Solution: choosing the biaxial strain in the (0001) plane that gives Sc2GaIn2N5 (R3m) its wanted in-plane stress

Question: which biaxial strain in the (0001) plane gives Sc2GaIn2N5 (R3m) an in-plane stress of 3.288 GPa, within 0.400 GPa? It is answered by runs with PBEsol in Quantum ESPRESSO. At settings other than -1, -0.5, +0.5 and +1 %, no runs are possible.

At −1 %, the first run gives −4.706 GPa. Next step: +0.5 %, chosen because the value is too low and more stretching needs more tensile stress. This run gives 2.212 GPa. The last step went the right way but not far enough, so the next run is at +1 %, further on. It gives 4.338 GPa. As the target of 3.288 GPa sits between the results of the neighbouring settings +0.5 % and +1 % and neither is within the tolerance, no setting fits. +1 % is the closer of the two, at 4.338 GPa. Drawing a straight line between the two results, the target would be met at about +0.75 %.